For TaVN2 (P-6), the goal is an elastic constant C11 of 471.25 GPa within 0.20 GPa, and the share of Ta replaced by Nb that gives it is sought through PET-OMat-S calculations in UPET. Runs are possible at 0, 33.3, 66.7 and 100 % only, so the answer has to be one of these settings.

A first run is made at 0 % and gives 479.25 GPa.

With the first setting already at the limit of the range and its result too high, every remaining candidate lies on one side. Next in line is 33.3 %, with a result of 471.24 GPa. With this value inside the tolerance, the search stops after two runs.